The question is at which biaxial strain in the (110) plane the volume per atom of MgZnO2 (P4/mmm) reaches 9.698 Å³. A tolerance of 0.020 Å³ is allowed. Calculations with PBEsol in GPAW 26.7.0 answer it. The available settings are 0, +0.8, +1.6 and +2.4 %. No others can be used.

At 0 %, the first run yields 9.553 Å³. The value so far is too low. We know that stretching a crystal usually gives it more volume. The next setting is therefore +0.8 %. It gives 9.640 Å³. A linear estimate puts the target at about +1.33 %. The closest setting we can use is +1.6 %. This yields 9.730 Å³. No available setting meets the target of 9.698 Å³. It falls between the results for +0.8 % and +1.6 %. These two settings are neighbours. Neither is close enough. The nearer one is +1.6 % at 9.730 Å³. Linear interpolation puts the target near +1.32 %.